**Screening crystals that contain hafnium by density**

We search 14 crystals that contain hafnium for a density of 9.556 g/cm³, within 0.200 g/cm³. Candidates are calculated one by one with SCAN+rVV10 in VASP.

The mean atomic mass is already known for each candidate.

| candidate | mean atomic mass (u) |
|---|---|
| HfTiN2 (R-3m) | 63.59 |
| MgHfN2 (I4_1/amd) | 57.70 |
| HfSi2 (P6_422) | 78.22 |
| ZrHf3S8 (P-3m1) | 73.60 |
| MgHfN2 (P3m1) | 57.70 |
| HfZnN2 (I4_1/amd) | 67.97 |
| ZrHfN2 (R-3m) | 74.43 |
| HfSi5N8 (I-4) | 30.78 |
| YHfN2 (R-3m) | 73.85 |
| HfIn3N4 (Pm-3m) | 72.37 |
| LaHfN2 (R-3m) | 86.35 |
| HfCdN2 (P3m1) | 79.73 |
| Hf2Ni (I4/mcm) | 138.56 |
| HfCdO3 (R-3) | 67.78 |

For crystals that contain hafnium, earlier results show that a higher mean atomic mass mostly goes with a higher density. This guides the choice.

Starting with ZrHf3S8, we obtain 5.490 g/cm³. The value is too low. Next comes Hf2Ni, whose mean atomic mass is higher, at 138.56 u. It gives 13.512 g/cm³. That is too high. So we take a crystal with a lower mean atomic mass: LaHfN2, at 86.35 u. It gives 10.215 g/cm³. With a straight line through the last two results, we expect the target near a mean atomic mass of 75.91 u. We take ZrHfN2 (74.43 u) and get 10.601 g/cm³. ZrHfN2 breaks the rule, since its result moved away from the target. The mean atomic mass alone does not decide. We continue. Since the value is too high, the next candidate has a lower mean atomic mass. That is YHfN2, with 73.85 u. Its result is 9.673 g/cm³. So this crystal is the one. The search took five runs.